We search among 12 crystals of space group Cc for one with a minimum direct gap of 2.5 eV within 0.1 eV, computing one candidate after the other with LDA in VASP 6.6.1.

Earlier calculations give the volume per atom of each candidate, as the following table lists.

| candidate | volume per atom (Å³) |
|---|---|
| Li2SeO3 | 10.8 |
| HfSiN2O | 14.8 |
| Li2SO3 | 10.0 |
| BeCd2Se3 | 23.0 |
| Ga2BP3 | 16.4 |
| In2Te3 | 34.0 |
| Al2Te3 | 30.5 |
| HfSnO4 | 28.8 |
| MgZn2S3 | 19.7 |
| SiGeN2O | 12.7 |
| Ga2Se3 | 23.6 |
| Ag2GeS3 | 20.8 |

To choose candidates, we use a trend from earlier results: among crystals of space group Cc, a larger volume per atom mostly comes with a smaller minimum direct gap.

1. A first calculation for SiGeN2O yields 4.0 eV.
2. That is too high, so we take a crystal with a larger volume per atom: MgZn2S3, with 19.7 Å³. It gives 2.5 eV.

That matches the target 2.5 eV within the tolerance, and the search stops at this crystal after two runs.